# Finding the biaxial strain in the (001) plane that gives Al2In4As3N3 (Pmm2) a chosen mean nearest-neighbour distance

Using PBEsol in VASP, we look for the biaxial strain in the (001) plane that brings the mean nearest-neighbour distance of Al2In4As3N3 (Pmm2) to 2.2132 Å, within 0.0009 Å. You may choose only among -3, -2, -1 and 0 %, since no other settings can be run.

At 0 %, the first run gives a value of 2.2303 Å. To correct a value that is too high, we use the fact that stretching a crystal usually moves its atoms apart. This leads to −2 %, and the run gives 2.2187 Å. From the last two runs, a linear estimate gives about −2.9 %. The run at −3 %, the nearest setting available, yields 2.2126 Å. That is close enough to 2.2132 Å, and no further runs are needed.